### Locating a prescribed maximum gap near the Fermi level within a set of point defects in crystals that contain magnesium

The question is which of 12 point defects in crystals that contain magnesium has a maximum gap near the Fermi level of 1.350 eV, to within 0.100 eV. Candidates are calculated one after the other with r2SCAN in VASP. The table below lists the distance to the site's neighbours for each candidate. These values come from earlier calculations.

```
candidate	crystal structure	defect	mean distance to neighbours (Å)
SrMg2N2	P4mm	8.33% Cu	2.253
Mg2SiO4	Cmc2_1	Sb-doped, cell of 42 atoms	2.088
RbMgBO3	P6_3/mmc	Zn-doped, cell of 36 atoms	1.843
Mg3WN4	Pmn2_1	V-doped, cell of 32 atoms	1.813
Na2MgC2O6	R-3	Hg-doped, cell of 44 atoms	2.666
MgPbTeSe	R3m	Bi-doped, cell of 28 atoms	3.141
MgSiO3	C2/c	Au-doped, cell of 40 atoms	2.304
MgSnAsP	I2_12_12_1	Bi-doped, cell of 32 atoms	2.745
MgSc2S4	spinel	Pb-doped, cell of 28 atoms	2.768
MgCr4CoO8	F-43m	12.5% N	1.945
MgZnSe2	R-3m	Li-doped, cell of 28 atoms	2.744
MgWO4	P2/c	Te-doped, cell of 24 atoms	1.938
```

Earlier work on point defects in crystals that contain magnesium links the distance to the site's neighbours to the maximum gap near the Fermi level inversely. Where the distance to the site's neighbours is larger, the maximum gap near the Fermi level mostly falls. This guides the selection.

First, Te-doped MgWO4 is examined. Its maximum gap near the Fermi level is 3.460 eV.

Too high a value calls for a larger distance to the site's neighbours. The candidate Hg-doped Na2MgC2O6, with 2.666 Å, is calculated next and gives 2.747 eV.

The result is above the target. Moving to a larger distance to the site's neighbours leads to Bi-doped MgPbTeSe, whose distance to the site's neighbours is 3.141 Å. The calculation gives 0.751 eV.

The value falls short of the target, so the search moves to a smaller distance to the site's neighbours. The next candidate, Pb-doped MgSc2S4, has 2.768 Å. It yields 0.968 eV.

The target lies above this value. The next crystal should have a smaller distance to the site's neighbours, and Li-doped MgZnSe2, at 2.744 Å, is chosen. Its result is 1.172 eV.

The search ends without a match. The results so far and the rule that guided the search put the distance to the site's neighbours of the wanted crystal between 2.666 Å and 2.744 Å. None of the untried candidates falls in that range. The closest result was that of Li-doped MgZnSe2, at 1.172 eV.